# Selection of crystals that contain phosphorus by minimum direct gap

Calculations with HSE06@PBE in GPAW are made, one candidate after another, to find which of 12 crystals that contain phosphorus reaches a minimum direct gap of 1.6 eV within 0.1 eV. Before these calculations, the structures were relaxed with a different method, PBE. As a guide, the table below gives the mean atomic mass, which is known for every candidate:

\begin{tabular}{lrr}
\hline
candidate & structure & mean atomic mass (u) \\
\hline
Ga2AsP & Pmc2\_1 & 61.3 \\
Sn3PO4F3 & R3 & 46.2 \\
AlIn3B2P6 & Cm & 48.2 \\
GaInAsP & Pmc2\_1 & 72.6 \\
AlGa4P5 & Imm2 & 46.1 \\
Cs2Na2PBr & P4mm & 70.4 \\
BPC2 & P222\_1 & 16.5 \\
Sr4P2O & I4/mmm & 61.2 \\
Sr6BiPN2 & Fm-3m & 79.4 \\
Na2Tl2PBr & P4mm & 94.3 \\
SrPSe3 & P2\_1/c & 71.1 \\
CdGeP2 & I-42d & 61.7 \\
\hline
\end{tabular}

Earlier results for crystals that contain phosphorus show that those with a higher mean atomic mass mostly have a smaller minimum direct gap. This guides the choice of candidates.

Sr4P2O is calculated first and gives 2.1 eV.

The value lies above the target. The search therefore turns to Cs2Na2PBr, whose mean atomic mass of 70.4 u is higher, and obtains 1.0 eV.

On a linear estimate from the two most recent results, the target corresponds to a mean atomic mass near 65.4 u. The closest remaining candidate is CdGeP2, at 61.7 u. Its result is 1.3 eV.

Since the value is too low, Ga2AsP is calculated next, its mean atomic mass (61.3 u) being lower. The result is 1.6 eV.

This crystal is the one sought, and the search concludes after four runs.